The longitudinal speed of sound of 9 crystals that contain hafnium is calculated one candidate at a time, with GFN1-xTB in tblite 0.8.0, until one comes within 0.06 km/s of 7.05 km/s.

Known values of the mean atomic mass for all candidates are given in the table.

| candidate | structure | mean atomic mass (u) |
|---|---|---|
| HfTi3CN3 | P4mm | 47 |
| HfTi3C2N2 | Pmm2 | 47 |
| HfSi4GeN8 | F-43m | 34 |
| HfTi5C2N2 | C2 | 47 |
| HfSi5N8 | F-43m | 31 |
| HfSi5N8 | R-3m | 31 |
| HfTi5N6 | P2/m | 42 |
| HfTi3S8 | P-4m2 | 48 |
| HfTiV2C2N2 | P4/mmm | 48 |

In selecting candidates, use was made of the observation that crystals that contain hafnium with a higher mean atomic mass mostly have a lower longitudinal speed of sound, according to earlier results.

For the first candidate, HfSi5N8 (F-43m), the longitudinal speed of sound comes out as 8.16 km/s.

Since the result is too high, HfTi5N6 is chosen next for its higher mean atomic mass of 42 u. Its calculated value is 7.03 km/s.

As the result lies within the tolerance, the search ended with this crystal.